Calculations with PET-OMAD-S in UPET are used to find the biaxial strain in the (0001) plane at which TaVN2 (P-6m2) has an in-plane stress of 8.96 GPa, within 1.00 GPa. Calculations can be carried out at -2, -1, +1 and +2 % and at no other settings.

A value of −14.67 GPa results from the initial run at −2 %. The value obtained so far is too low. Since more stretching needs more tensile stress, +1 % was run next, and 6.41 GPa was obtained.

The change was in the right direction but too small. A further step to +2 % is made and gives 12.44 GPa. No setting gives a result within the tolerance. The target of 8.96 GPa lies between the results for the neighbouring settings +1 % and +2 %, but neither is close enough. The closest is +1 %, with 6.41 GPa. A straight line between the two results reaches 8.96 GPa at about +1.4 %.